We look for the biaxial strain in the (001) plane that brings the density of HfGa5Co (P4/mmm) to 8.40 g/cm³, allowing a deviation of 0.01 g/cm³. Each run uses PBE in GPAW 26.7.0. The available settings are -0.5, 0, +0.5 and +1 %, and no other values can be run.

The first run, at 0 %, gives 8.51 g/cm³. It is known that stretching a crystal usually lowers its density. Since the value so far is too high, this points the search toward +0.5 %, and that setting gives 8.45 g/cm³. A straight line through the last two runs reaches the target at about +0.92 %. The nearest available setting is +1 %, which gives 8.40 g/cm³. With 8.40 g/cm³ at +1 %, the target is met. In all, three runs were needed.